**Finding the pressure that gives Sb4Te3S3 (C2/m) the wanted volume per atom**

Using PET-OMat-S+D3(BJ) in UPET, we look for the pressure at which the volume per atom of Sb4Te3S3 (C2/m) equals 27.55 Å³ to within 0.10 Å³. Keep in mind that calculations are available only at 0, 1, 2 and 3 GPa, so the answer has to be one of these settings.

The calculation at 0 GPa comes out at 28.33 Å³. So far the result is too high. Recall that pressure lowers the volume per atom. Following that, we try 2 GPa next and obtain 26.93 Å³. Fitting a straight line to the last two results suggests 1.1 GPa. Rounding to the nearest available setting, we run 1 GPa and get 27.54 Å³. The result lies within the tolerance, and we are done.